Which pressure brings Ta3SbO10 (P4mm) to the wanted minimum direct gap?

We calculate the minimum direct gap of Ta3SbO10 (P4mm) with PBEsol in VASP at several values of the pressure, and stop when it reaches 1.720 eV within 0.010 eV. At present the workflow accepts just the settings 0, 3, 6 and 9 GPa.

The first run, at 0 GPa, gives 1.621 eV.

Because the first run starts at the end of the available range and falls short of the target, the search continues only on the remaining side. Setting 6 GPa follows and yields 1.783 eV.

A linear estimate from the last two runs puts the target near 3.7 GPa. We run the nearest available setting, 3 GPa, and get 1.718 eV.

This falls within the tolerance, which completes the search in three runs.